Finding the biaxial strain in the (001) plane that gives GaInO3 (C2/m) a chosen volume per atom

At which biaxial strain in the (001) plane does the volume per atom of GaInO3 (C2/m) reach 12.23 Å³, to within 0.03 Å³? Calculations with PET-OMAD-S in UPET answer this. Calculations are limited to -1.6, -0.8, 0, +0.8 and +1.6 %.

At 0 %, the first calculation gives 12.38 Å³.

-0.8 % is tried next because the value so far is too high and stretching a crystal usually gives it more volume. The result is 12.25 Å³. This lies close enough to the target of 12.23 Å³, and the search stops after two runs.